# Screening films that contain nitrogen by electron affinity

There are 13 films that contain nitrogen to choose from. We want one whose electron affinity is 3.50 eV, to within 0.08 eV. The electron affinity is calculated for each candidate in turn, with VASP at the PBE+D3 level. All calculations start from structures relaxed with PBEsol.

The table below shows the band gap for each candidate. These values come from earlier calculations.

| candidate | crystal structure | film | band gap (eV) |
|---|---|---|---|
| AlGaInN3(100) | P2_1 | 14.7 Å | 1.47 |
| InN(110) | zinc blende | 14.1 Å | 0.33 |
| Al2B2PN3(010) | Cm | 6.7 Å | 1.68 |
| Ge3N4(0001) | P6_3/m | 7.7 Å | 0.79 |
| MgSiN2(11-20) | R3m | 9.2 Å | 1.57 |
| AlGaPN(11-20) | P3m1 | 8.7 Å | 0.84 |
| Ge2SiN4(010) | P2_1/m | 7.6 Å | 0.97 |
| Li3N(11-20) | P6/mmm | 12.6 Å | 0.74 |
| Ga2AsN(11-20) | R3m | 7.1 Å | 0.53 |
| MgGeN2(100) | Pna2_1 | 8.3 Å | 1.38 |
| AlN(10-10) | wurtzite | 10.8 Å | 2.64 |
| Zn2NCl(100) | Pna2_1 | 9.1 Å | 1.87 |
| GaAlN2(11-20) | P3m1 | 9.4 Å | 2.33 |

Earlier results for films that contain nitrogen show a trend. Those with a larger band gap mostly have a smaller electron affinity. We use this to guide the choice.

We start with Ge3N4(0001). The result is 5.17 eV.

Since the value is too high, we look for a larger band gap. GaAlN2(11-20) has 2.33 eV. It gives 3.47 eV.

This is the crystal the search was after. It took two runs to find it.